## A search of films with (11-20) faces for a given surface energy

The task is to find, among 14 films with (11-20) faces, one with a surface energy of 2.0 J/m², within 0.1 J/m². Candidates are calculated one by one with PBEsol in GPAW 26.7.0. Earlier calculations give the mean nearest-neighbour distance for each candidate. The values are listed below.

```
candidate          crystal structure    film  mean nearest-neighbour distance (Å)
Al2CO(11-20)                   P-6m2   3.5 Å                                 1.91
AuGe2SbTe5(11-20)               P3m1   8.5 Å                                 2.75
CdSe(11-20)                 wurtzite   6.5 Å                                 2.58
Cd2SeS(11-20)                    R3m   6.3 Å                                 2.50
Pb2SeS(11-20)                   R-3m   8.5 Å                                 2.76
Al3Ga2Sb5(11-20)                 R3m   8.7 Å                                 2.65
AlIn2AsP2(11-20)                P3m1   6.1 Å                                 2.46
SnGeSiC(11-20)                  P3m1   7.4 Å                                 2.05
VAlC2(11-20)                     R3m   8.1 Å                                 1.87
CdSnTeSe(11-20)                  R3m   8.5 Å                                 2.72
TiP(11-20)                  P6_3/mmc   5.2 Å                                 2.35
NaLi5P2(11-20)                  P3m1   6.5 Å                                 2.50
SiSnC2(11-20)                    R3m  10.0 Å                                 1.92
ZnAlSbTe(11-20)                  R3m   4.3 Å                                 2.59
```

We rely on a trend seen in films with (11-20) faces. There, the surface energy is mostly lower when the mean nearest-neighbour distance is larger. The trend applies only to films with (11-20) faces.

First comes Pb2SeS(11-20). The calculated surface energy is 0.3 J/m². Since the result is too low, the next choice is SiSnC2(11-20), with a smaller mean nearest-neighbour distance of 1.92 Å. The calculation gives 2.0 J/m². That is within the tolerance. The answer is SiSnC2(11-20), with 2.0 J/m².